## Searching crystals of two elements for a wanted elastic constant C33

Which of these 8 crystals of two elements has an elastic constant C33 of 36.86 GPa, within 4.00 GPa? I calculated the elastic constant C33 one candidate at a time with r2SCAN+rVV10 in the unnamed plane-wave code. From earlier calculations, the volume per atom of each candidate is already known:

```
candidate  structure  volume per atom (Å³)
Al2S3           R-3c                  17.1
WO2         P6_3/mmc                  11.3
PbBr2           P3m1                  35.1
CdCl2           R-3m                  24.7
ZrSe2      CdI2 type                  25.6
MnCl2           R-3m                  22.5
In2S3           R-3c                  22.1
Bi5Sb3           R3m                  33.9
```

Among crystals of two elements, a larger volume per atom has mostly gone with a lower elastic constant C33 in earlier results, so the search uses that as a guide. I started with Al2S3, which gives an elastic constant C33 of 200.55 GPa. That's too high, so next is a crystal with a larger volume per atom: PbBr2, at 35.1 Å³. It gives 17.84 GPa. A straight line through the last two results puts the target at a volume per atom of about 33.2 Å³. Among the remaining candidates, Bi5Sb3 comes nearest, at 33.9 Å³. It gives 39.02 GPa. That matches the target of 36.86 GPa, and the search is done after three runs.